**Germanium-doped crystals that contain oxygen: looking for a given change in volume per atom**

The task is to find which of 14 germanium-doped crystals that contain oxygen has a change in volume per atom of −0.74 %, within 0.10 %. We calculate the change in volume per atom for one candidate at a time with CHGNet 0.3.0 in the chgnet package.

Earlier calculations give the distance to the site's neighbours for each of the candidates, as listed below.

```
candidate    crystal structure                      defect  mean distance to neighbours (Å)
NbInO4                    P2/c  Ge-doped, cell of 24 atoms                             1.99
TaNb3Al4O16               Immm  Ge-doped, cell of 24 atoms                             1.94
LaNbSi2O8                I-4m2  Ge-doped, cell of 48 atoms                             1.75
YScAl2O6                    R3  Ge-doped, cell of 40 atoms                             1.95
AlInO3                     R3c  Ge-doped, cell of 40 atoms                             1.95
Ba3SiO5                 I4/mcm  Ge-doped, cell of 72 atoms                             1.78
Al3GaO6                     R3  Ge-doped, cell of 40 atoms                             1.96
SrRuP2O8                  C2/m  Ge-doped, cell of 36 atoms                             1.78
AlPO4                      I-4  Ge-doped, cell of 30 atoms                             1.75
Sr3SiO                    Imma  Ge-doped, cell of 40 atoms                             3.62
ScAlO3                     R3c  Ge-doped, cell of 40 atoms                             1.95
ScAl2GaO6                   R3  Ge-doped, cell of 40 atoms                             1.98
YAlO3                      R32  Ge-doped, cell of 40 atoms                             1.98
In3BiO6                     R3  Ge-doped, cell of 30 atoms                             1.99
```

Among germanium-doped crystals that contain oxygen, a larger distance to the site's neighbours mostly goes with a smaller change in volume per atom, according to earlier results. That helps us decide which candidate to try.

Our first candidate, Ge-doped NbInO4, gives a change in volume per atom of −3.65 %. Too low. We pick Ge-doped AlPO4, whose distance to the site's neighbours is smaller at 1.75 Å, and obtain 3.42 %. A straight line through the last two results puts the target at a distance to the site's neighbours of about 1.89 Å. Among the remaining candidates, Ge-doped TaNb3Al4O16 comes nearest (1.94 Å), and it gives 0.74 %. Since the result is too high, the next candidate should have a larger distance to the site's neighbours. We take Ge-doped ScAl2GaO6 (1.98 Å) and get −0.77 %. This is the crystal we were looking for, so the search stops here.